# Finding the biaxial strain in the (100) plane that gives GeSiC2 (P-4m2) the strain normal to the plane I want

The question is at which biaxial strain in the (100) plane the strain normal to the plane of GeSiC2 (P-4m2) reaches -0.58 %, within 0.06 %, and PBE calculations in VASP are used to find it. The calculations can only be done at -2, -1, +1 and +2 %, not at values in between.

Starting at +1 %, the calculation yields -0.30 %. Because a crystal that is stretched in a plane usually gets thinner across it, a result that is too high points toward +2 %. Running that setting gives -0.57 %. That falls within the tolerance, so no further runs are needed.